The task is to find the share of Ge replaced by Si at which Ti2WGe6 (C222) has a lattice parameter a of 4.804 Å. A deviation of 0.010 Å is allowed. Each run is a calculation with PBEsol, done in VASP. The allowed settings are 0, 33.3, 50, 83.3 and 100 %. We cannot run a calculation at any other setting.

The first setting is 100 %. The value there is 4.672 Å. The first run used a setting at one end of the range, and its value is too low. Only settings on one side remain. The next run uses 83.3 %. It gives 4.705 Å. By a linear estimate, the target is reached at about 33 %. We take 33.3 %, the nearest setting. The run gives 4.800 Å. The result lies within the tolerance. We are done after three runs.